We screened 12 crystals of space group P4/mmm for a minimum direct gap of 3.3 eV, within 0.1 eV, by calculating one candidate at a time with r2SCAN+rVV10 in the unnamed plane-wave code.

Prior calculations supplied the formation energy for the candidates, which is tabulated as follows.

```
candidate	formation energy (eV/atom)
Mg2ZnCdO4	-2.113
HfGe2SnO6	-1.712
Ca3HgO4	-2.557
BaHfAl2O6	-3.213
K2NiCl4	-1.672
CaHfAl2O6	-3.264
TaInPb2O6	-2.057
Mg2ZrTiO6	-2.750
Pb4Te2SeS	-0.535
ZrHfPb2O6	-2.745
CaZr2PbO6	-3.083
CaSn2PbO6	-2.015
```

The selection relied on a trend observed earlier for crystals of space group P4/mmm: where the formation energy was higher, the minimum direct gap was mostly smaller.

1. The first candidate was K2NiCl4, with a calculated minimum direct gap of 1.0 eV.
2. The value lay below the target, and the search moved to a lower formation energy. The candidate CaHfAl2O6, with a formation energy of -3.264 eV/atom, gave 3.4 eV.

The search among crystals ended here, as this candidate matched the target within the tolerance.